Locating the biaxial strain in the (100) plane at which HfSnPb2O6 (I4/m) attains a given in-plane stress

We sought the biaxial strain in the (100) plane at which the in-plane stress of HfSnPb2O6 (I4/m) reaches 4.10 GPa to within 0.40 GPa, using SevenNet-l3i5 calculations in SevenNet. Runs are available at -1.6, -0.8, +0.8 and +1.6 % and at no other settings.

The search started at -0.8 %, where the value obtained was -2.21 GPa. It is known that more stretching needs more tensile stress. With the current value too low, the search moved to +0.8 %, where the result was 2.09 GPa. A linear estimate based on the last two runs places the target near +1.55 %. We therefore calculated at +1.6 %, the closest available setting, and obtained 4.07 GPa. The target is satisfied at +1.6 %, where the value is 4.07 GPa. This required three runs.